The goal is a volume per atom of 22.245 Å³ for Ba2TiVS6 (P-3m1), with a tolerance of 0.040 Å³. We vary the biaxial strain in the (0001) plane and calculate each case with PBEsol in GPAW. Only a fixed set of settings can be run: 0, +0.75, +1.5 and +2.25 %.

We start at 0 %. The result is 21.420 Å³. Here the result is too low. Since stretching a crystal usually gives it more volume, we can tell where to look rather than guess. The next run uses +0.75 %, and it yields 21.687 Å³. A linear estimate from the last two runs puts the target at about +2.32 %. The closest setting we can use is +2.25 %, and it gives 22.231 Å³. This is within the tolerance of the target, so the search ends after three runs.